Using the unnamed code at the r2SCAN+rVV10 level, we searched for the biaxial strain in the (11-20) plane giving Ti3Co7Mo3 (R3m) a strain normal to the plane of -0.5 %, within 0.1 %. Calculations can only be run at the following settings: -1.5, -0.75, +0.75 and +1.5 %.

The first run, at -0.75 %, gives 0.5 %.

The value so far is too high. Since a crystal that is stretched in a plane usually gets thinner across it, the next run uses +1.5 %, which gives -1.1 %.

A straight line through the last two runs reaches the target at about +0.66 %. The nearest available setting is +0.75 %, which gives -0.5 %.

That is within the tolerance of the target, so the search stops here.

Every run mentioned above appears in the table that follows, listed in order of calculation.

| strain (%) | normal strain (%) |
|---|---|
| -0.75 | 0.5 |
| 1.5 | -1.1 |
| 0.75 | -0.5 |